A minimum direct gap of 3.12 eV is wanted, within 0.10 eV. The candidates are 13 crystals of four elements. Each is calculated in turn, with B3LYP in the unnamed plane-wave code. Before these calculations, the structures had been relaxed with PBEsol.

The mean atomic mass of each candidate is available beforehand. It is shown here.

| candidate | structure | mean atomic mass (u) |
|---|---|---|
| La2ScInO6 | P2_1/c | 53.4 |
| GaInSbAs | P3m1 | 95.3 |
| Sc2AlInN4 | Cm | 36.0 |
| Tl2CuAuO2 | C2/m | 116.9 |
| Sc2AlGaN4 | Cm | 30.3 |
| CdPb3Te2Se2 | R3m | 143.4 |
| BaSrTi2O6 | Fm-3m | 41.7 |
| Ba2HfTiO6 | Fm-3m | 59.7 |
| Li2VBiO6 | R3 | 37.0 |
| Sr2TiGeO6 | Fm-3m | 39.2 |
| YScInN3 | P3m1 | 48.5 |
| AlGaInSb3 | Imm2 | 96.1 |
| HgPb3Te3S | Pmm2 | 154.6 |

It has been found for crystals of four elements that, where the mean atomic mass is higher, the minimum direct gap is mostly smaller. This guides the search.

The first candidate is Li2VBiO6. Its minimum direct gap comes out as 2.79 eV.

The value is too low. The next candidate, Sc2AlGaN4, has a lower mean atomic mass (30.3 u). For it, 3.11 eV is obtained.

This is the crystal that was looked for, and the search ends.